Target: a defect formation energy of 4.860 eV, within 0.100 eV. Candidates: 10 molybdenum vacancies. Each is calculated with rev-vdW-DF2 in VASP, one at a time.

The table below lists the outward shift of the neighbours of each candidate from earlier calculations.

\begin{tabular}{lrrr}
\hline
candidate & crystal structure & defect & mean outward shift of neighbours (Å) \\
\hline
Mo4Te6SeS & P3m1 & Mo vacancy (site 2 of 4), cell of 35 atoms & -0.088 \\
NbMo3Se8 & P-6m2 & Mo vacancy (site 1 of 2), cell of 35 atoms & 0.007 \\
WMo3Te8 & Pmm2 & Mo vacancy (site 3 of 3), cell of 23 atoms & -0.077 \\
W2Mo2TeSe7 & Pm & Mo vacancy (next to 5 Se and 1 Te), cell of 23 atoms & -0.070 \\
Mo4Te2SeS5 & P3m1 & Mo vacancy (site 4 of 4), cell of 35 atoms & 0.028 \\
Mo4SeS7 & P3m1 & Mo vacancy (site 4 of 4), cell of 35 atoms & 0.054 \\
MoTeSe & P-6m2 & Mo vacancy (next to 6 Se), cell of 23 atoms & 0.017 \\
MoSe2 & P6\_3/mmc & Mo vacancy, cell of 23 atoms & -0.056 \\
VMoTe4 & P-6m2 & Mo vacancy, cell of 23 atoms & -0.066 \\
WMoO4 & P-6m2 & Mo vacancy, +2\% biaxial strain in the (0001) plane, cell of 23 atoms & 0.123 \\
\hline
\end{tabular}

Earlier data on molybdenum vacancies show a trend. A larger outward shift of the neighbours mostly comes with a higher defect formation energy.

The first candidate is the Mo vacancy in WMoO4. Its defect formation energy comes out at 5.998 eV.

This is too high. A crystal with a smaller outward shift of the neighbours is next: the Mo vacancy in Mo4SeS7, with 0.054 Å. It gives 6.728 eV.

The result for the Mo vacancy in Mo4SeS7 moved away from the target, against the rule of thumb. The outward shift of the neighbours is not all that counts. The search continues. To bring the value down, a crystal with a smaller outward shift of the neighbours is chosen. This is the Mo vacancy in MoSe2 (-0.056 Å), which gives 5.070 eV.

Linear estimate: an outward shift of the neighbours of about -0.070 Å. Nearest candidate left: the Mo vacancy in W2Mo2TeSe7, with -0.070 Å. Result: 4.801 eV.

This crystal matches the target. No further candidates are needed.